## Control of the density of Zn2CdHgTe4 (R3m) through the biaxial strain in the (0001) plane

This section determines the biaxial strain in the (0001) plane at which Zn2CdHgTe4 (R3m) has a density of 6.360 g/cm³, to within 0.009 g/cm³, using PET-OMAD-S calculations in UPET. Only a fixed set of settings could be run, namely 0, +0.75, +1.5 and +2.25 %.

At +1.5 %, the first calculation yielded 6.236 g/cm³.

The last result was too low, and because stretching a crystal usually lowers its density, the following run used 0 %. It returned 6.355 g/cm³. The run at 0 % gave 6.355 g/cm³, which meets the target of 6.360 g/cm³.